# Looking through crystals that contain selenium for a set band gap

Among 11 crystals that contain selenium, we look for a band gap of 3.59 eV, within 0.08 eV. Calculations with HSEsol in VASP handle one candidate at a time. The atomic positions and cells come from an earlier relaxation with r2SCAN. Each candidate comes with a known mean atomic mass:

```
candidate    structure  mean atomic mass (u)
Mg5Se2S3           R3m                    38
PtSnSeS3          Ima2                    81
LaSc3Se6          Imm2                    75
Mn4Hg2SeS5        P3m1                    72
Cd5TeSe2S2       I-4m2                    91
Zn3Cd3Se2S4       P3m1                    68
Cd6Te2Se3S        P3m1                   100
Cd4Hg2SeS5        P3m1                    91
Ga2BiSe4        P4/nnc                    95
Hg6Te2Se3S        P3m1                   144
Fe2Te3Se            Pm                    96
```

The choice of candidates draws on a trend seen in crystals that contain selenium. There, a higher mean atomic mass mostly goes with a smaller band gap.

1. Starting with Ga2BiSe4, we get 2.74 eV.
2. The result falls short. We turn to a crystal with a lower mean atomic mass: Mn4Hg2SeS5, at 72 u. Its result is 1.01 eV.
3. With Mn4Hg2SeS5, the value went the wrong way. The mean atomic mass clearly does not tell the whole story. We continue. Since the value lies below the target, Mg5Se2S3 is chosen for its lower mean atomic mass of 38 u. Its result is 3.63 eV.

That makes this crystal the answer. It took three runs to find it.